Exercise: which of 15 crystals of two elements has a Debye temperature of 240 K, within 30 K? The Debye temperature is calculated one candidate at a time with rigid-ion Morse in LAMMPS. The mean atomic mass is already known for each candidate:

| candidate | mean atomic mass (u) |
|---|---|
| GeO2 (R32) | 34.88 |
| ZnO (rock salt) | 40.69 |
| TiO2 (Pbcn) | 26.62 |
| NiO (R-3m) | 37.35 |
| SrO (P6_3/mmc) | 51.81 |
| ZrO2 (fluorite) | 41.07 |
| ZnO (P6_3mc) | 40.69 |
| MgO (P6_3mc) | 20.15 |
| SiO2 (P4_2/mnm) | 20.03 |
| SrO (zinc blende) | 51.81 |
| ZrO2 (Pca2_1) | 41.07 |
| GeO2 (Pa-3) | 34.88 |
| TiO2 (Pbca) | 26.62 |
| BaO (rock salt) | 76.66 |
| SiO2 (rutile) | 20.03 |

The choice is guided by a trend seen in earlier results for crystals of two elements: a higher mean atomic mass mostly comes with a lower Debye temperature.

1. The first run concerns SiO2 (rutile) and gives 986 K.
2. The value exceeds the target, so the choice moves to a higher mean atomic mass. SrO (P6_3/mmc) (51.81 u) gives 222 K.

The result meets the target of 240 K, so this is the crystal that was looked for.